Here is how I searched the 10 sheets that contain selenium for one with an electron affinity of 3.5 eV, to within 0.1 eV. Each electron affinity was calculated separately with HSE06 in VASP. The geometries come from an earlier relaxation with r2SCAN+D3(BJ), not from these calculations. Each candidate's band gap was already available from earlier calculations, and the table below lists them.

| candidate | form | band gap (eV) |
|---|---|---|
| Sb6Te7Se2 | 2 layers | 0.8 |
| TiSn3SeS7 | single layer | 1.3 |
| In2SeS | single layer | 2.6 |
| WMoTeSe3 | 2 layers | 1.4 |
| Sb2Se3 | single layer | 1.0 |
| Hf2TiSe3S3 | single layer | 1.0 |
| ZrHf2Se4S2 | 2 layers | 1.4 |
| Sn2Se3S | 2 layers | 1.5 |
| MoTeSe | 2 layers | 1.6 |
| GaSe | parallel, Se over Se | 2.7 |

Among sheets that contain selenium, a larger band gap has mostly gone with a smaller electron affinity in earlier results, which helped decide which candidate to try.

1. For Sb6Te7Se2, the first one I calculated, the result was 4.3 eV.
2. Since the result was above the target, I moved to Sn2Se3S, with a larger band gap of 1.5 eV, and got 5.0 eV.
3. Contrary to the rule of thumb, Sn2Se3S took the value further from the target, which shows that the band gap does not decide everything. The search went on nonetheless. Being too high, the result pointed to a crystal with a larger band gap. That was In2SeS, at 2.6 eV, with a result of 4.1 eV.
4. To bring the value down, the next candidate needed a larger band gap, so I took GaSe (2.7 eV), which gave 3.4 eV.

This is therefore the crystal the search was meant to find, reached after four runs.